### Dependence of the mean nearest-neighbour distance of InCuSe2 (P3m1) on the biaxial strain in the (0001) plane

Calculations with PBEsol, performed in VASP, are used to find the biaxial strain in the (0001) plane at which InCuSe2 (P3m1) has a mean nearest-neighbour distance of 2.4717 Å, allowing a deviation of 0.0020 Å. Calculations are available only at the settings -1, 0, +1 and +2 %.

The initial run is made at +1 % and gives 2.4610 Å. It is established that stretching a crystal usually moves its atoms apart. Since the value so far is too low, the search moved to +2 %, where the calculation gave 2.4711 Å. That result is within the tolerance, and the search is complete after two runs.